The aim is to find the pressure at which HfSn3F10 (Pmmm) has a band gap of 2.12 eV, within 0.01 eV. Each run is an LDA calculation in GPAW. The crystal structures were relaxed beforehand with PBE. The search is limited to the settings 0, 3, 6, 9 and 12 GPa, since runs are possible there and nowhere else.

Starting at 12 GPa, the calculation gives 1.99 eV. An end setting was tried first, and the value it gave lies below the target. The remaining candidates are therefore all on one side. 6 GPa is next and yields 2.05 eV.

Drawing a straight line through the last two results puts the target near -1.0 GPa. The next run is at 0 GPa, the nearest setting available, and gives 2.12 eV. This is within the tolerance, and the search ends after three runs.

The following table gives each run in sequence, from first to last.

| pressure (GPa) | band gap (eV) |
|---|---|
| 12 | 1.99 |
| 6 | 2.05 |
| 0 | 2.12 |